Which strain along [100] under uniaxial stress yields the wanted mean nearest-neighbour distance in LaSc2S4I (P4/mmm)

The goal is the strain along [100] under uniaxial stress at which LaSc2S4I (P4/mmm) has a mean nearest-neighbour distance of 2.5718 Å, to within 0.0006 Å. Each run uses PBEsol in VASP. Runs are possible only at -3, -2, -1 and 0 %.

The first setting tried is 0 %. It yields 2.5840 Å. Current value: too high. Because stretching a crystal usually moves its atoms apart, we move to -2 %. Result: 2.5752 Å. Assuming a straight line through the last two runs, the target falls at about -2.8 %. The nearest setting, -3 %, gives 2.5718 Å. This meets the target, 2.5718 Å, within the tolerance. The search took three runs.

All runs described above appear below, in order.

| strain (%) | mean nearest-neighbour distance (Å) |
|---|---|
| 0 | 2.5840 |
| -2 | 2.5752 |
| -3 | 2.5718 |